### Debye temperature among crystals of three elements

For 10 crystals of three elements, the Debye temperature is calculated successively with PBE+D3 in SIESTA 5.4.2 until one is found with a value of 692.5 K, within 7.0 K. Each candidate's mean atomic mass has been determined previously and is shown below.

```
candidate              mean atomic mass (u)
Al3GaSb4 (P-43m)                       79.7
NaLi3I4 (Pm-3m)                        68.9
LiBiO3 (R-3c)                          52.8
SiCO4 (C222_1)                         17.3
ZnSnAs2 (I-42d)                        83.5
AlGa3Sb4 (P-43m)                       90.4
Ga2CdS4 (I-4)                          54.3
CaMgGe (half-Heusler)                  45.7
Zn2TeSe (P3m1)                         84.3
Na6CdBr8 (Fm-3m)                       59.3
```

Among crystals of three elements, previous calculations indicate that a higher mean atomic mass generally accompanies a lower Debye temperature. The search is directed accordingly. Starting with NaLi3I4, the calculated Debye temperature amounts to 209.1 K. Since the value falls short of the target, the search turns to a crystal with a lower mean atomic mass, namely SiCO4 (17.3 u). The result is 695.6 K. This crystal thus satisfies the condition of the search, which ends here.